Objective: the share of Co replaced by Pt at which CoNiPd2 (R3m) has a density of 10.20 g/cm³, to within 0.20 g/cm³. Method: MACE-MPA-0 as implemented in MACE 0.3.16. Calculations are available only at the following settings: 0, 25, 50, 75 and 100 %.

Starting at 50 %, the calculation returns 11.83 g/cm³.

This is above the target. A second run at 100 % establishes the direction and gives 13.38 g/cm³.

Since the previous step increased the deviation, the next setting is 25 %, on the other side, with 11.04 g/cm³.

The step went the right way but fell short. A run further on, at 0 %, yields 10.23 g/cm³.

This agrees with the target within the tolerance. The search ends after four runs.